A target lattice parameter a of 3.1340 Å for TaNbC2 (R-3m), within 0.0009 Å, is approached by varying the pressure, with each run computed using PBEsol in the unnamed plane-wave code. Runs could be performed at 0, 1.5, 3 and 6 GPa only.

A value of 3.1434 Å results from the initial calculation at 0 GPa. 3 GPa was tried next, because the value so far was too high and pressure usually shortens the lattice parameters. It gave 3.1342 Å. With this value, the target of 3.1340 Å is reached within the tolerance after two runs, and the search was stopped.